Finding the right share of Ga replaced by Al for the density of Ga4BAs5 (R3m)

We looked for the share of Ga replaced by Al that brings the density of Ga4BAs5 (R3m) to 4.144 g/cm³, with a tolerance of 0.030 g/cm³, using PBE in Quantum ESPRESSO 7.5. Our choice was restricted to the settings we could actually run, which were 0, 25, 62.5, 75 and 100 %.

At 62.5 %, the result is 4.209 g/cm³. Since this is too high and we do not yet know which way the value changes, we also ran 100 %, which gives 3.733 g/cm³. Since the results at 62.5 % and 100 % are on either side of the target, the next run is at 75 %, in between. It gives 4.048 g/cm³. Neither 62.5 % nor 75 % gets within the tolerance of the target, even though 4.144 g/cm³ lies between their results and no setting lies between them. The best we have is 62.5 % at 4.209 g/cm³. Interpolating linearly gives an estimate of about 68 %.